Share of Te replaced by Se required for a given mean nearest-neighbour distance of LiScTe2 (R3m)

Target: a mean nearest-neighbour distance of 2.49 Å for LiScTe2 (R3m), within 0.01 Å. Variable: share of Te replaced by Se. Method: PBEsol in VASP. For this search, runs are limited to 0, 25, 50, 75 and 100 %.

A first calculation at 50 % gives 2.63 Å. The result exceeds the target, and one run gives no direction. The second run, at 75 %, yields 2.57 Å. Continuing in the same direction, the next run is at 100 %. It gives 2.49 Å. With this result inside the tolerance of the target, the search is complete.